The question is which of 12 crystals of four elements reaches a minimum direct gap of 5.0 eV, to within 0.2 eV. Each candidate is calculated in turn using G0W0@PBE in VASP. Before these calculations, the structures were relaxed with a different method, PBEsol.

The mean atomic mass is already known for each candidate and is listed in the table below.

```
candidate   structure  mean atomic mass (u)
ScInCu2O4       P-3m1                 43.86
AgCNO             R3m                 37.47
Ba2SrSO6        Fm-3m                 49.03
GePbSeS           R3m                 97.72
LaCuSO         P4/nmm                 62.63
NaAgB2H8         P3m1                 13.38
LiZnPO4           I-4                 23.90
CuBiC2O6          R-3                 39.25
ScTaPb2O6      P4/mmm                 73.63
YAgSO            Pmm2                 61.21
MgTiB2O6          R-3                 18.98
Al3GaAs2P2      P-4m2                 45.31
```

The choice was guided by earlier results for crystals of four elements, among which those with a higher mean atomic mass mostly have a smaller minimum direct gap. We start with GePbSeS, which gives a minimum direct gap of 0.2 eV. The result is below the target, so we choose a crystal with a lower mean atomic mass, namely ScInCu2O4 (43.86 u). It gives 2.2 eV. The value lies below the target. The next candidate, MgTiB2O6, has a lower mean atomic mass of 18.98 u and gives 5.1 eV. This crystal is therefore the one the search was looking for.